The aim of this numerical experiment is to find, among 14 crystals that contain zirconium, one whose maximum zone-centre phonon frequency without LO shift is 384 cm⁻¹ within 20 cm⁻¹. The maximum zone-centre phonon frequency without LO shift is calculated with PET-OMat-S in UPET 0.3.1, one candidate at a time.

The table below gives, for each candidate, the volume per atom obtained in earlier calculations.

| candidate | structure | volume per atom (Å³) |
|---|---|---|
| ZrWSi4 | Amm2 | 15.40 |
| ZrCd3 | Cu3Au type | 21.66 |
| ZrHf2TiSi4 | Pmm2 | 17.22 |
| ZrTiNbN3 | I4mm | 11.06 |
| ZrTi2Si2Ge | Cmmm | 16.40 |
| ZrTiSi2 | Pmn2_1 | 16.38 |
| ZrSi5Ge6 | P3m1 | 23.02 |
| ZrTi3Si4 | Pmm2 | 15.74 |
| ZrTaAl4Co6 | Pmm2 | 13.01 |
| Zr3Ti2Al | R32 | 20.14 |
| ZrTa2N3 | P-6m2 | 11.46 |
| ZrAu2 | I4/mmm | 19.04 |
| Sr2ZrSnO6 | Fm-3m | 14.20 |
| Zr2HfVO8 | P-4m2 | 11.04 |

For crystals that contain zirconium, earlier results indicate that a larger volume per atom mostly comes with a lower maximum zone-centre phonon frequency without LO shift, so the next candidate is picked accordingly.

As the first candidate we take ZrWSi4. Its maximum zone-centre phonon frequency without LO shift comes out at 405 cm⁻¹.

The result is above the target, so we continue with ZrTi3Si4, a candidate with a larger volume per atom (15.74 Å³), and obtain 386 cm⁻¹.

Since the value falls inside the tolerance, the search ends here with this crystal as the one sought.